# Selecting among crystals that contain yttrium by mean nearest-neighbour distance

Which of 11 crystals that contain yttrium reaches a mean nearest-neighbour distance of 2.59 Å, within 0.02 Å? Candidates are calculated one after another with revTPSS in VASP. The table gives the known mean atomic mass of every candidate.

| candidate | structure | mean atomic mass (u) |
|---|---|---|
| YSc4In3N8 | Pm | 45.3 |
| Y3AlInN5 | R3m | 47.9 |
| YInN2 | P-3m1 | 57.9 |
| Y2CdS4 | spinel | 59.8 |
| YBi2ClO4 | P4/mmm | 75.8 |
| YAl2Ge2 | P-3m1 | 57.6 |
| Cs2YAgI6 | Fm-3m | 122.4 |
| YS | rock salt | 60.5 |
| YSi2 | P6/mmm | 48.4 |
| Y2TeS2 | I4_1md | 73.9 |
| LaYAl2O6 | Imm2 | 37.8 |

For crystals that contain yttrium, earlier results link a higher mean atomic mass to a larger mean nearest-neighbour distance in most cases. This trend guides which candidate comes next.

The first candidate is Y2CdS4, with a mean nearest-neighbour distance of 2.62 Å.

The result is above target. Next is YAl2Ge2, with a lower mean atomic mass of 57.6 u, giving 2.62 Å.

To bring the value down, YSi2 (mean atomic mass 48.4 u, so lower) is tried: 2.59 Å.

The result lies within the tolerance, so the search stops at this crystal.